The question here is at which biaxial strain in the (001) plane the lattice thermal conductivity at 300 K of TiCoSb (half-Heusler) reaches 15.86 W/(m K), within 0.20 W/(m K). I answered it with PET-OMAD-S calculations in UPET. Only a fixed set of settings could be run, namely -1.2, 0, +1.2 and +2.4 %.

At +1.2 %, the first calculation yielded 17.04 W/(m K). The result lay above the target, and with only one run the direction was unclear. A run at +2.4 % gave 15.80 W/(m K). This is within the tolerance, so the search ended there after two runs. Interpolating between the runs, exactly 15.86 W/(m K) would be reached at about +2.34 %.